The aim is to find the pressure at which the lattice parameter a of Hf2Pb2N3F3 (Pmmm) reaches 4.018 Å, within 0.009 Å. This is determined by a series of PBE calculations in SIESTA. Calculations are available only at the following settings: 0, 4, 8, 12 and 16 GPa.

A first calculation is made at 0 GPa and returns 4.111 Å. So far the value is too high. It is known that pressure usually shortens the lattice parameters. The search therefore moves to 8 GPa, and the result is 4.013 Å. The result lies within the tolerance, so the search is concluded. Interpolating between the calculated points, the setting for exactly 4.018 Å is estimated at about 7.59 GPa.